Candidates with a given density of states near the Fermi level from films that contain zirconium

For 14 films that contain zirconium, the question is which one has a density of states near the Fermi level of 0.787 states/eV per atom, give or take 0.030 states/eV per atom. The density of states near the Fermi level of each candidate is calculated in turn with PBEsol in GPAW.

Listed below is the mean nearest-neighbour distance of the candidates, as found in earlier calculations.

```
candidate,crystal structure,film,mean nearest-neighbour distance (Å)
ZrGeSb(101),P4/nmm,3.5 Å,2.7244
Zr2Hf2CuAu(100),C2/m,22.5 Å,2.8338
LiZrSiAs(100),P4/nmm,7.3 Å,2.5207
ZrTiN2(110),P4/mmm,6.6 Å,2.1324
ZrAg(100),P4/nmm,6.9 Å,2.8473
ZrTiSi3Ge(100),C2,8.7 Å,2.5333
Zr2Cu(001),–,"11 Å, Zr at the surface",2.7872
ZrGe(100),NiAs type,5.6 Å,2.6783
ZrNi(001),Cmcm,6.0 Å,2.5455
ZrTiMo2C4(010),C2/m,7.7 Å,2.0747
ZrHfSiGe(100),Pmn2_1,5.7 Å,2.5744
ZrAu2(110),I4/mmm,5.0 Å,2.8349
ZrPtSi2(010),Pmn2_1,11.5 Å,2.5097
Zr5Co2Ru3(110),–,"11 Å, Co at the surface",2.6771
```

Among films that contain zirconium, a larger mean nearest-neighbour distance has mostly gone with a higher density of states near the Fermi level in earlier results, and the search uses this as a guide. A first calculation for ZrTiMo2C4(010) yields a density of states near the Fermi level of 0.551 states/eV per atom. The result falls short of the target. Moving to a larger mean nearest-neighbour distance, the next candidate is ZrTiN2(110) (2.1324 Å), which gives 0.422 states/eV per atom. This does not fit the rule of thumb: the result for ZrTiN2(110) is further from the target, showing that mean nearest-neighbour distance alone does not settle it. The search continues. Since the value is below the target, a candidate with a larger mean nearest-neighbour distance is chosen: LiZrSiAs(100), at 2.5207 Å. Its result is 0.486 states/eV per atom. With the result too low, ZrGeSb(101) follows, having a larger mean nearest-neighbour distance of 2.7244 Å. It gives 0.781 states/eV per atom. With this result, the search has found its crystal.